This section describes a search among 10 crystals of space group P3m1 for a mean nearest-neighbour distance of 2.207 Å, allowing 0.020 Å. Candidates are calculated one at a time with PBEsol in VASP. As a guide, the following table lists the known mean atomic mass of each candidate.

```
candidate,mean atomic mass (u)
Al2BSbP2,41.4
AlGaSbAs,73.3
Al3AsPN,33.5
NaCu4SeS3,50.3
InB2As3,60.2
In4PN3,66.5
Cd2PbSe3,111.5
Al4In4AsN7,46.3
Co2NiCu,60.0
Co2SO,41.5
```

For crystals of space group P3m1, earlier results indicate that the mean nearest-neighbour distance is mostly larger where the mean atomic mass is higher. The choice of candidates follows this trend.

The search opens with Al4In4AsN7, which gives 1.997 Å.

Too low. Following the rule of thumb, we move to a higher mean atomic mass and calculate In4PN3 (66.5 u), which gives 2.204 Å.

This is close enough to the target of 2.207 Å, so this is the crystal we set out to find.